## Searching among crystals that contain chromium for a chosen bulk modulus

The task is to pick, from 13 crystals that contain chromium, a crystal with a bulk modulus of 51 GPa within 9 GPa. We calculate the bulk modulus with SevenNet-l3i5 in SevenNet, one candidate at a time.

The table below lists the mean nearest-neighbour distance of each candidate, taken from earlier calculations.

```json
[
  {"candidate": "VCr2N3", "structure": "R32", "mean nearest-neighbour distance (Å)": 2.028},
  {"candidate": "Ta2CrC3", "structure": "C2/m", "mean nearest-neighbour distance (Å)": 2.144},
  {"candidate": "CrCoB2", "structure": "Pmn2_1", "mean nearest-neighbour distance (Å)": 1.963},
  {"candidate": "TiCrAsC", "structure": "R3m", "mean nearest-neighbour distance (Å)": 2.165},
  {"candidate": "MnCrS2", "structure": "P4/mmm", "mean nearest-neighbour distance (Å)": 2.524},
  {"candidate": "Hf3CrN4", "structure": "Pm-3m", "mean nearest-neighbour distance (Å)": 2.235},
  {"candidate": "NbCrCN", "structure": "P4/mmm", "mean nearest-neighbour distance (Å)": 2.145},
  {"candidate": "ZrCrAgSe4", "structure": "P2/m", "mean nearest-neighbour distance (Å)": 2.645},
  {"candidate": "Na2CrO2", "structure": "Immm", "mean nearest-neighbour distance (Å)": 2.155},
  {"candidate": "Nb2CrCN2", "structure": "Immm", "mean nearest-neighbour distance (Å)": 2.084},
  {"candidate": "Ti3CrC2N2", "structure": "Cmmm", "mean nearest-neighbour distance (Å)": 2.103},
  {"candidate": "Cr2CN", "structure": "P4/mmm", "mean nearest-neighbour distance (Å)": 2.057},
  {"candidate": "Ta2Nb2CrN5", "structure": "C2/m", "mean nearest-neighbour distance (Å)": 2.098}
]
```

Earlier results help here. Among crystals that contain chromium, those whose mean nearest-neighbour distance is larger mostly have a bulk modulus that is lower, and this guides the choice. We begin with Hf3CrN4, which gives 239 GPa. Since the result is too high, we move to ZrCrAgSe4, whose mean nearest-neighbour distance of 2.645 Å is larger. Its result is 45 GPa. This crystal is the one we were looking for, found after two runs.